Out of 9 crystals that contain silicon, we want one whose minimum direct gap comes to 1.05 eV, with a tolerance of 0.03 eV. The minimum direct gap is computed with LDA in CP2K 2026.2, one candidate after another. We start from the volume per atom of each candidate, which earlier calculations provide. The table shows the values.

\begin{tabular}{lrr}
\hline
candidate & structure & volume per atom (Å³) \\
\hline
ScVSi2O8 & I-4m2 & 9.59 \\
Si5Ge7 & C2 & 18.77 \\
SiGe2 & P-3m1 & 21.00 \\
TiSiC2 & R3m & 11.28 \\
Si4Ge & R-3m & 19.96 \\
Si2Ge & C2/m & 20.24 \\
SiGe5 & I-4m2 & 21.40 \\
Si3N4 & P6\_3/m & 10.24 \\
Si5Sn & Cmc2\_1 & 22.92 \\
\hline
\end{tabular}

The choice is guided by what earlier results show for crystals that contain silicon: where the volume per atom is larger, the minimum direct gap is mostly smaller.

The search begins with SiGe2. Its minimum direct gap is 0.88 eV.

Since the result is too low, the next candidate should have a smaller volume per atom. We take Si2Ge (20.24 Å³) and get 1.03 eV.

Its value is close enough to 1.05 eV, which makes it the crystal we wanted. The search took two runs.